### Searching among crystals that contain antimony for a particular minimum direct gap

Which of 10 crystals that contain antimony has a minimum direct gap of 0.896 eV, within 0.040 eV? I calculated the minimum direct gap with LDA in SIESTA, one candidate at a time. The structures themselves come from an earlier relaxation with r2SCAN+D3(BJ).

Here is the mean atomic mass of each candidate, known in advance:

```
candidate,mean atomic mass (u)
BiSbSe3 (C2/m),114
BiSbS3 (C2/m),85
InSb2S4Cl (C2/m),65
AgSbP2Se6 (C2),77
SbSeI (Pnma),109
BiSbTe3 (P3m1),143
In2SbI (P6_3mc),120
AuSbP2Se6 (C2),85
CuSbP2Se6 (C2),72
BiSbTe3 (P2_1/m),143
```

In earlier results for crystals that contain antimony, a higher mean atomic mass is mostly paired with a smaller minimum direct gap. I used that pattern to decide which candidate to try.

The first candidate is InSb2S4Cl, and its minimum direct gap comes out as 1.436 eV. The value is too high, so the next candidate has a higher mean atomic mass: SbSeI, at 109 u, giving 1.316 eV. That is too high, so next comes a crystal with a higher mean atomic mass: BiSbTe3 (P3m1), with 143 u. It gives 0.241 eV. By a straight line through the last two points, the target should lie at a mean atomic mass near 122 u. I chose In2SbI (120 u) and got 0.920 eV. This is the crystal I was looking for, and the search ends after four runs.